# Determination of the pressure that gives ZnSnO2 (Pm) a specified lattice parameter a

The objective is a lattice parameter a of 4.606 Å for ZnSnO2 (Pm), to within 0.007 Å, by adjusting the pressure. Each run is a MACE-MPA-0 calculation in MACE 0.3.16. Calculations are available only at the following settings: 0, 4, 8 and 16 GPa.

The first run, at 0 GPa, gives 4.756 Å. At this stage the result is too high. It is known that pressure usually shortens the lattice parameters. The search therefore moves to 4 GPa, where the value is 4.687 Å.

Using a linear estimate from the last two runs, the target lies at about 8.7 GPa. The nearest available setting, 8 GPa, gives 4.650 Å. From a straight line through the previous two points, the target should be reached at roughly 12.8 GPa. The next run, at 16 GPa, gives 4.608 Å. This meets the tolerance, and the search is complete after four runs.